For Ba3SrNb2O9 (P6_3/mmc), the biaxial strain in the (0001) plane is sought at which the mean nearest-neighbour distance equals 2.2023 Å within 0.0007 Å. The search uses SevenNet-l3i5 as implemented in SevenNet 0.13.0. Only the settings 0, +1, +2 and +3 % are available for these runs.

The first run, at +2 %, gives 2.1970 Å.

The value so far is too low. Since stretching a crystal usually moves its atoms apart, the next setting lies on the side this indicates, and +3 % gives 2.2022 Å.

The target is reached to within tolerance, and the search ends.